# Finding a crystal with a chosen maximum zone-centre phonon frequency without LO shift among crystals that contain indium

Among 12 crystals that contain indium, one with a maximum zone-centre phonon frequency without LO shift of 594.4 cm⁻¹ (tolerance 20.0 cm⁻¹) is sought. Candidates are calculated one after the other with PET-MAD-S 1.6 in UPET. Earlier calculations provide the mean nearest-neighbour distance for every candidate, as summarised below.

```
candidate           mean nearest-neighbour distance (Å)
Ga5In3As4N4 (P3m1)                                 2.20
AlGa3In4AsN7 (Pm)                                  2.02
AlGaInSb3 (I4mm)                                   2.74
Al2In3Sb3As2 (R3m)                                 2.63
InCu2Ag (F-43m)                                    2.72
YAlInN3 (P3m1)                                     2.24
Ga3InSb4 (P3m1)                                    2.68
AlIn2AsP2 (Cm)                                     2.45
Y2GaInN4 (I-4m2)                                   2.18
In4B4As3P5 (Pmm2)                                  2.20
GaIn2BiSb2 (Cm)                                    2.74
Ti3InN4 (Pm-3m)                                    2.18
```

The choice of candidates is guided by earlier results for crystals that contain indium, in which a larger mean nearest-neighbour distance mostly came with a lower maximum zone-centre phonon frequency without LO shift. The first candidate is InCu2Ag, and its maximum zone-centre phonon frequency without LO shift comes out as 173.1 cm⁻¹. The result lies below the target. We therefore move to a smaller mean nearest-neighbour distance and calculate Ti3InN4 (2.18 Å), which yields 614.2 cm⁻¹. This crystal is the one sought, and the search ends with two runs in total.